Biaxial strain in the (001) plane as a route to a target volume per atom in TiVO4 (I-4m2)

The question here is the biaxial strain in the (001) plane at which TiVO4 (I-4m2) attains a volume per atom of 11.51 Å³, within 0.01 Å³, and it is answered by calculations with PBE in VASP. Runs could be performed at 0, +1.2, +2.4 and +3.6 % and at no other settings.

The search begins at 0 %, which gives 11.35 Å³. The value so far was too low. Since stretching a crystal usually gives it more volume, the next run moved to +2.4 %, which gave 11.51 Å³. Since this is within the tolerance of the target value, the search was complete after two runs.